Question: what pressure gives AlGa3O6 (Cm) a lattice parameter b of 2.9767 Å, within 0.0020 Å? The runs below use PET-OMAD-S+D3(BJ) as implemented in UPET 0.3.1. Available settings: 0, 2.5, 5, 7.5 and 10 GPa. Calculations at other settings are not possible.

At 10 GPa, the result is 2.9440 Å. My current result is too low, and pressure usually shortens the lattice parameters. I therefore chose 5 GPa and obtained 2.9656 Å.

Drawing a straight line through the last two results puts the target near 2.4 GPa. At 2.5 GPa, the nearest setting, I obtain 2.9771 Å. It matches the target of 2.9767 Å within the tolerance. Search complete.